# Search over biaxial strain in the (0001) plane for a set volume per atom in Hg2TeS (P3m1)

This entry looks for the biaxial strain in the (0001) plane at which Hg2TeS (P3m1) has a volume per atom of 28.419 Å³, within 0.050 Å³. The runs use LDA in VASP 6.6.1. Calculations can be run at -2, -1, 0 and +1 % and at no other settings.

The first run, at 0 %, gives 29.033 Å³. A value that is too high calls for a change of setting. It is known that stretching a crystal usually gives it more volume. This points to -1 %. With -1 %, the value is 28.730 Å³. The last two points, joined by a straight line, meet the target at about -2.0 %. The closest setting on offer is -2 %. There the value is 28.422 Å³. The target is met at -2 %, where the value is 28.422 Å³.

Runs, in the order performed:

| strain (%) | volume per atom (Å³) |
|---|---|
| 0 | 29.033 |
| -1 | 28.730 |
| -2 | 28.422 |